## Search among crystals of space group Cm for a target minimum optical phonon frequency

To find which of 17 crystals of space group Cm reaches a minimum optical phonon frequency of 39.0 cm⁻¹ within 6.0 cm⁻¹, the minimum optical phonon frequency is calculated for one candidate after another with PET-OMat-S in UPET.

The bulk modulus of each candidate is known from previous calculations:

| candidate | bulk modulus (GPa) |
|---|---|
| Ge6SnTe6Se | 30.15 |
| Al3Cu3Ru4 | 173.18 |
| ZnBeTeS | 59.96 |
| Cu3AgPt | 144.29 |
| AlGa5Sb6 | 44.16 |
| TaSi4Ge5 | 69.02 |
| Fe2NiPdB2 | 184.64 |
| CoIr2Ru | 257.15 |
| Nb3Co6CuW3 | 219.21 |
| Al4Ga4As3P5 | 72.34 |
| ZnInAgTe3 | 37.30 |
| Sc4Al3N7 | 205.67 |
| Zn4Pb4SeS7 | 43.20 |
| TaVH | 175.48 |
| Zn2CdTe3 | 39.13 |
| Sc3CoBC3 | 164.12 |
| YScGaN3 | 134.58 |

The choice follows a trend seen in earlier results for crystals of space group Cm: where the bulk modulus is higher, the minimum optical phonon frequency is mostly higher.

The search starts with Cu3AgPt, which gives 101.9 cm⁻¹.

The value is above the target, so AlGa5Sb6 comes next. Its bulk modulus, 44.16 GPa, is lower, and its result is 42.3 cm⁻¹.

With 42.3 cm⁻¹, AlGa5Sb6 meets the target after two runs.